Which of 12 crystals that contain copper comes to a density of 5.79 g/cm³, within 0.20 g/cm³? Calculations with PBE+D3(BJ) in VASP 6.6.1, made one candidate at a time, answer this.

The following table gives the known mean atomic mass for every candidate.

```
candidate    structure  mean atomic mass (u)
Cu3TeS3Cl          R3m                 56.23
CdCu2SnSe4          C2                 84.26
CuBi2           I4/mmm                160.50
Cu3Bi2           P-3m1                121.72
Cu2TeSe2S2        Fmm2                 68.11
CuBr            P4/nmm                 71.72
ScCuBi2Se5        P3m1                102.37
Cd3Cu2Sn3O8       P4mm                 59.28
Cu2WS4           P-42m                 62.74
AlCuSeO            R3m                 46.37
ZnCuSn2O4         I4mm                 53.79
CuTe2Br         P2_1/c                 99.66
```

For crystals that contain copper, earlier results indicate that the density is mostly higher where the mean atomic mass is higher. I chose the candidates accordingly.

I began with Cu2TeSe2S2, which gave 4.97 g/cm³. This is too low, so I turned to a crystal with a higher mean atomic mass: CuBr, whose mean atomic mass is 71.72 u. It gave 5.67 g/cm³. That places the crystal within the tolerance, and the search among the candidates ended there.